Target: mean nearest-neighbour distance of In2TeS (Ima2) at 2.823 Å ± 0.001 Å. Variable: pressure. Method PET-OMat-S, program UPET. Runs are available only at 0, 1, 2, 3 and 4 GPa.

Start at 0 GPa. Result: 2.825 Å. 1 GPa was chosen next because pressure usually brings the atoms closer together and the value so far is too high. It gives 2.823 Å. The result is close enough to 2.823 Å. Search ends.